**NbMo (Cmmm): setting the lattice parameter c by varying the pressure**

A lattice parameter c of 4.413 Å, within 0.004 Å, is targeted for NbMo (Cmmm) by varying the pressure. All runs were made in SIESTA with PBEsol. Calculations can be carried out at 0, 4, 8 and 16 GPa only.

The initial run was done at 0 GPa and yields 4.493 Å.

The value so far is too high. Since pressure usually shortens the lattice parameters, the next run uses 8 GPa, which gives 4.452 Å.

The linear estimate based on the last two points is about 15.6 GPa. Since 16 GPa is the nearest setting that can be used, it was run next and yields 4.413 Å.

With this, the tolerance is satisfied and the search was stopped.

Each of the runs discussed above is collected in the table that follows, ordered as they were run.

```
pressure (GPa)  c (Å)
0               4.493
8               4.452
16              4.413
```